The question was which of 16 films that contain antimony would give a work function of 2.7 eV, with a tolerance of 0.1 eV. Candidates were calculated one after the other with r2SCAN in VASP.

For each candidate, the mean nearest-neighbour distance was available from previous calculations. These values are listed here.

| candidate | crystal structure | film | mean nearest-neighbour distance (Å) |
|---|---|---|---|
| NiCuSb2(11-20) | P-3m1 | 4.0 Å | 2.47 |
| InAuSb2(11-20) | P3m1 | 4.3 Å | 2.67 |
| LaPd2Sb2(100) | P4/nmm | 9.3 Å | 2.73 |
| ThSb(001) | rock salt | 18.9 Å | 3.14 |
| B5SbAs4(11-20) | R3m | 5.2 Å | 2.06 |
| AlIn2SbP2(11-20) | P-3m1 | 7.6 Å | 2.55 |
| TaFeSb(110) | half-Heusler | 4.2 Å | 2.37 |
| ThSb2(100) | P4/nmm | 8.7 Å | 3.11 |
| YPtSb(110) | half-Heusler | 11.5 Å | 2.77 |
| La2Sb(100) | I4/mmm | 4.6 Å | 3.23 |
| LaAgSb2(100) | P4/nmm | 6.6 Å | 2.97 |
| YSb(001) | rock salt | 15.3 Å | 3.07 |
| Rb2SbCl6(111) | Fm-3m | 11.7 Å | 2.74 |
| OsSb2(100) | Pnnm | 14.9 Å | 2.61 |
| RhSb3(110) | Im-3 | 3.3 Å | 2.51 |
| PtSbAs(001) | P2_13 | 15.6 Å | 2.53 |

We used a trend seen in earlier results for films that contain antimony: a larger mean nearest-neighbour distance mostly went with a smaller work function. The calculation for the first candidate, TaFeSb(110), gave 4.2 eV. Since the value was too high, the next candidate had a larger mean nearest-neighbour distance. This was LaAgSb2(100), with a mean nearest-neighbour distance of 2.97 Å, and it gave 4.2 eV. Because the last result was too high, La2Sb(100), with a larger mean nearest-neighbour distance of 3.23 Å, was calculated next and gave 2.7 eV. This crystal met the requirement, and no further candidates were checked.